The question is which thickness of a film with (001) faces brings the minimum direct gap of SiO2 (P4_12_12) to 3.721 eV, within 0.007 eV. Calculations with PBE in VASP answer it. The set of possible settings is limited to 7.1, 8.9, 10.7 and 12.4 Å.

The first run, at 10.7 Å, gives 3.693 eV.

The value falls short of the target. One run cannot show which way to go. A second run at 12.4 Å gives 3.719 eV. This is close enough to 3.721 eV. The search is complete.